Target volume per atom of Co3MoSi3Ge (R3): scan in pressure

For Co3MoSi3Ge (R3), the pressure is varied until the volume per atom is within 0.020 Å³ of 12.184 Å³. All runs use PBE in VASP. Runs exist for 0, 2, 4 and 6 GPa only. Other settings are not covered.

Run 1: 0 GPa, result 12.448 Å³.
Value so far: too high. Physically, pressure lowers the volume per atom. The search therefore moves to 4 GPa, with the result 12.186 Å³.
This value meets the target within the tolerance, and the search is finished after two runs.